### Which of the crystals of space group I-4m2 has the wanted density

We look among 10 crystals of space group I-4m2 for one whose density is 7.320 g/cm³, to within 0.100 g/cm³. Each candidate is calculated separately with MACE-MPA-0+D3(BJ) in MACE 0.3.16.

Known beforehand, the mean atomic mass of the candidates:

```
candidate    mean atomic mass (u)
NbAlSi2O8                      25
ZnHg4Te5                      151
Si4SnC5                        29
In5SbAs4                      100
RbInH4                         34
Sc3Ga5N8                       37
Be4CdSe5                       54
Y5Sc3In4N12                    50
ZrHf2SiO8                      50
ZrHfTiSiO8                     39
```

For crystals of space group I-4m2, earlier results point one way: a higher mean atomic mass mostly comes with a higher density. The choice of candidate follows this.

The first run, for NbAlSi2O8, gives 4.242 g/cm³. Since that is too low, we pick a crystal with a higher mean atomic mass, namely In5SbAs4 at 100 u. It gives 5.528 g/cm³. Below target. Next is ZnHg4Te5, with a higher mean atomic mass of 151 u. Result: 7.373 g/cm³. That fits, so the search stops with this crystal after three runs.